Search over the biaxial strain in the (111) plane for a target volume per atom of Ni3Ge (Cu3Au type)

Using r2SCAN in the unnamed code, we searched for the biaxial strain in the (111) plane at which the volume per atom of Ni3Ge (Cu3Au type) came to 10.82 Å³, within 0.03 Å³. We were able to run the calculations at -4.5, -3, -1.5 and 0 % and at no other settings.

A first run was made at −4.5 %. It gave 10.40 Å³.
At this point the value was too low. From physics, stretching a crystal usually gives it more volume. Following this, −1.5 % was run next and gave 10.81 Å³.
This met the target of 10.82 Å³ within the tolerance, so the search was complete.